In this section I look for the biaxial strain in the (0001) plane that brings the mean nearest-neighbour distance of Cd5Se2S3 (R3m) to 2.5353 Å, within 0.0010 Å, with calculations done in the unnamed code at the PBEsol level. Only the settings -1, 0, +1 and +2 % were available for the runs.

A first run was made at 0 % and gave 2.5425 Å. Physics gives a clear hint here: stretching a crystal usually moves its atoms apart. With the value too high, the next setting to try was -1 %, and it produced 2.5352 Å. This meets the target of 2.5353 Å within the tolerance, which brought the search to an end.